The target is a mean nearest-neighbour distance of 2.196 Å, within 0.040 Å, among 10 crystals that contain bismuth. Each candidate is calculated in turn with PBEsol, using SIESTA 5.4.2. Known values of mean atomic mass for all candidates are listed below.

```
candidate,structure,mean atomic mass (u)
Sr3BiN,Pm-3m,97.2
SnBi2Te4,I-4m2,149.6
In4Bi3Sb,I4mm,151.0
InAuBi,half-Heusler,173.6
BiHF2,P4/mmm,62.0
AlHgBiTe4,I-4,135.3
AlInBi2,R3m,139.9
LiSn2BiO6,R3,54.9
Sr2AlBiO6,P4/mmm,50.7
YBi2IO4,P4/mmm,87.2
```

Within crystals that contain bismuth, earlier results link a higher mean atomic mass to a larger mean nearest-neighbour distance in most cases, which guides the choice of candidates.

Starting with In4Bi3Sb gives 3.087 Å.

With the result too high, Sr2AlBiO6 is chosen for its lower mean atomic mass of 50.7 u. It returns 2.118 Å.

From a linear estimate the target lies near a mean atomic mass of 58.8 u. Among the candidates left, BiHF2 at 62.0 u is closest. It returns 2.212 Å.

That value meets the target of 2.196 Å, so this crystal is the one looked for.